Calculations with PBEsol+D3(BJ) in SIESTA were run to find the pressure that brought the band gap of Ba2Na2H3F3 (P-4m2) to 3.50 eV within 0.01 eV. The available runs covered 0, 3, 6 and 12 GPa, and nothing in between or beyond.

A first calculation at 0 GPa returned 3.38 eV. The search started from an end setting, where the value was found to be too low. This left settings on one side only. 3 GPa followed and yielded 3.44 eV. The last two runs, joined by a straight line, indicated about 6.0 GPa. At 6 GPa, the closest available, the result was 3.47 eV. The last step went the right way but not far enough, so the next run was at 12 GPa. It gave 3.51 eV. The result met the target of 3.50 eV within the tolerance, so no further runs were made.